# Matching a required Fermi velocity within a set of crystals that contain gallium

Using PW91 in VASP, the Fermi velocity is calculated for one candidate after another, in order to find which of 9 crystals that contain gallium reaches 4.725 ×10⁵ m/s within 0.300 ×10⁵ m/s. All calculations use crystal structures that had previously been relaxed with PBEsol.

For each candidate, the already known mean atomic mass is listed below.

```
candidate             mean atomic mass (u)
GaTlSeO (Pmm2)                        92.3
KGaSeO (Pmm2)                         50.9
Ga2Cu (antifluorite)                  67.7
RbGaSeO (Pmm2)                        62.5
GaCu2Bi (P-6m2)                      101.4
GaInAs2 (P4/mmm)                      83.6
Nb2GaRh (Pmmm)                        89.6
SrAlGa (P-6m2)                        61.4
CsGaSeO (Pmm2)                        74.4
```

Earlier results for crystals that contain gallium show that those with a higher mean atomic mass mostly have a higher Fermi velocity. This guides the choice of candidates.

The first crystal calculated is Ga2Cu, with a result of 12.423 ×10⁵ m/s. As the value exceeds the target, the next candidate should have a lower mean atomic mass. This is KGaSeO, at 50.9 u, which gives 3.876 ×10⁵ m/s. The result lies below the target. The next choice is therefore SrAlGa, whose mean atomic mass of 61.4 u is higher. Its result is 4.668 ×10⁵ m/s. As this agrees with the target value of 4.725 ×10⁵ m/s within the tolerance, this crystal is the one sought.